The question is at which share of B replaced by Al the band gap of BN (single layer) reaches 4.02 eV, within 0.08 eV. We answer it with PBE+D4 calculations in CP2K 2026.2. The settings we can actually compute are 0, 33.3, 66.7 and 100 %, and no others.

Starting from 66.7 %, we obtain 3.39 eV. Too low, and with a single point the direction is unclear. A second run at 100 % gives 3.08 eV.

The result moved away from the target, so the next run is at 33.3 %, the other way: 4.01 eV. This is close enough to 4.02 eV, within the tolerance. The search ends after three runs.